**Volume per atom of TaNbW2Se8 (Pmm2) as a function of biaxial strain in the (010) plane**

The workflow varies the biaxial strain in the (010) plane for TaNbW2Se8 (Pmm2). It stops when the calculated volume per atom is within 0.05 Å³ of 21.28 Å³. All runs use rev-vdW-DF2 in VASP. Calculations are restricted to the settings -1.6, -0.8, 0, +0.8 and +1.6 %.

The starting setting is +1.6 %. The calculated value there is 21.85 Å³.

The current value is too high. It is known that stretching a crystal usually gives it more volume. The search therefore moves to 0 %, which gives 21.29 Å³.

The result matches the target of 21.28 Å³ within the tolerance. No further runs are needed.